The task is to find the biaxial strain in the (001) plane that brings the mean nearest-neighbour distance of ZnInSiN3 (Cc) to 1.872 Å, within 0.001 Å. Each run is a calculation with MACE-MPA-0 in MACE 0.3.16. Only the settings -1.2, 0, +1.2 and +2.4 % can be computed. Values between them are not available.

A first calculation at 0 % yields 1.863 Å.
The current value is too low. We recall that stretching a crystal usually moves its atoms apart. This points to +1.2 % as the next setting, and the calculation gives 1.872 Å.
The result is close enough to 1.872 Å. The search is complete after two runs.